Finding a target surface energy among films that contain selenium

Which of 10 films that contain selenium has a surface energy of 0.20 J/m², within 0.02 J/m²? To find out, the surface energy is calculated for one candidate at a time with PBEsol in Quantum ESPRESSO. Before the search begins, it helps to recall the mean nearest-neighbour distance of each candidate, which earlier calculations have already provided. These values are given in the following table.

| candidate | crystal structure | film | mean nearest-neighbour distance (Å) |
|---|---|---|---|
| Pb3SeS2(110) | I4/mmm | 11.9 Å | 2.7639 |
| Zn2Cd3Se2S3(11-20) | R3m | 4.1 Å | 2.3557 |
| LaSeF(11-20) | P6_3/mmc | 8.4 Å | 2.5482 |
| Pb2SeS(11-20) | P3m1 | 10.1 Å | 2.7492 |
| PbSe(001) | rock salt | 6.1 Å | 2.7941 |
| Zn2TeSe(11-20) | R3m | 4.1 Å | 2.4229 |
| MgPbSeC(11-20) | R3m | 3.9 Å | 2.2222 |
| Mn2SeS(11-20) | P3m1 | 8.0 Å | 2.3821 |
| Zn3SeS2(100) | Imm2 | 9.6 Å | 2.3010 |
| Sc2SeSO(11-20) | P6_3mc | 5.3 Å | 2.2377 |

Since earlier results for films that contain selenium show that a larger mean nearest-neighbour distance mostly goes with a lower surface energy, the mean nearest-neighbour distance of each candidate serves as a guide in choosing which one to try.

Our first calculation is for Zn2Cd3Se2S3(11-20), and it returns a surface energy of 0.34 J/m². That result is too high, so a crystal with a larger mean nearest-neighbour distance comes next: Zn2TeSe(11-20), whose mean nearest-neighbour distance is 2.4229 Å. It gives 0.28 J/m². A linear estimate from the last two results places the target at a mean nearest-neighbour distance of roughly 2.5125 Å. Among those left, LaSeF(11-20), with 2.5482 Å, is nearest, and its result is 0.77 J/m². Contrary to the rule of thumb, LaSeF(11-20) takes us further from the target. The mean nearest-neighbour distance evidently does not decide everything, and we carry on. Since the value lies above the target, we turn to a crystal with a larger mean nearest-neighbour distance, namely Pb3SeS2(110) with 2.7639 Å, and obtain 0.23 J/m². From the last two points, a straight line reaches the target at a mean nearest-neighbour distance of about 2.7759 Å. We therefore calculate PbSe(001), whose mean nearest-neighbour distance of 2.7941 Å is closest, and obtain 0.20 J/m². This crystal is therefore the one the search was looking for.